The search covers 13 crystals that contain strontium for a minimum direct gap of 3.3 eV, within 0.1 eV. Each candidate is run separately with PBE in VASP 6.6.1. The table lists the formation energy of each candidate, as known from earlier calculations.

| candidate | formation energy (eV/atom) |
|---|---|
| SrGaSiH (P3m1) | -0.4145 |
| SrCaZrTiO6 (P4/n) | -3.2082 |
| SrGa2P2 (P6_3/mmc) | -0.6661 |
| SrZrAl2O6 (Imm2) | -3.0427 |
| SrMgI4 (R-3m) | -1.2801 |
| SrMgTi2O6 (I4mm) | -2.9646 |
| Sr4Te3Se (Pm-3m) | -1.7976 |
| KSrBr3 (P4/mbm) | -2.0424 |
| SrF2 (rutile) | -3.8545 |
| Sr3Zr2PbO9 (P4/mmm) | -2.7159 |
| Sr4NbAlO8 (C2/m) | -2.9387 |
| Sr4NbBiO8 (C2/m) | -2.4794 |
| SrLaScO4 (I4mm) | -3.2671 |

For crystals that contain strontium, earlier results suggest that the minimum direct gap is mostly smaller where the formation energy is higher, so the choice follows the formation energy. First candidate: SrGa2P2, with a minimum direct gap of 0.3 eV. The result is too low. Next comes Sr3Zr2PbO9, whose formation energy is lower (-2.7159 eV/atom). It gives 1.5 eV. To go up, the next choice is SrF2, whose formation energy of -3.8545 eV/atom is lower. It gives 6.3 eV. From the last two results, a straight line points to a formation energy near -3.1429 eV/atom. SrCaZrTiO6 is nearest among those left, with -3.2082 eV/atom, and gives 2.8 eV. A straight line through the last two results puts the target at a formation energy of about -3.3005 eV/atom. Of those left, SrLaScO4 comes nearest (-3.2671 eV/atom) and gives 3.4 eV. This crystal is the one the search was looking for.